Here the goal is a mean nearest-neighbour distance of 2.658 Å for Rh (fcc), to within 0.001 Å, by adjusting the pressure. I did the calculations with PBEsol in VASP 6.6.1. I can only run the calculations at 0, 2.5, 5, 7.5 and 10 GPa, so the answer has to come from one of those settings.

My first run was at 7.5 GPa, which gives 2.651 Å. At this point the value is too low. Since pressure usually brings the atoms closer together, I moved to 5 GPa, which gave 2.658 Å. That meets the target within the tolerance, after two runs.